I sought the isotropic strain at which the pressure of SiO2 (rutile) comes to -8.8 GPa with a tolerance of 1.0 GPa, running r2SCAN calculations in the unnamed code at several settings. The available data are limited to the settings -0.91, -0.62, +0.92 and +1.9 %.

The run at +1.9 %, with which I began, gives -15.8 GPa. It is known that compressing the lattice raises the pressure. With the current value too low, this points me towards -0.62 %, where the result is 6.2 GPa. A linear estimate from the last two results places the target near +1.10 %. I therefore ran at +0.92 %, the closest setting available, which gives -8.2 GPa. This meets the target of -8.8 GPa within the tolerance, which concludes the search.

Every run mentioned above is listed in the next table, in the sequence in which I carried them out.

| strain (%) | pressure (GPa) |
|---|---|
| 1.9 | -15.8 |
| -0.62 | 6.2 |
| 0.92 | -8.2 |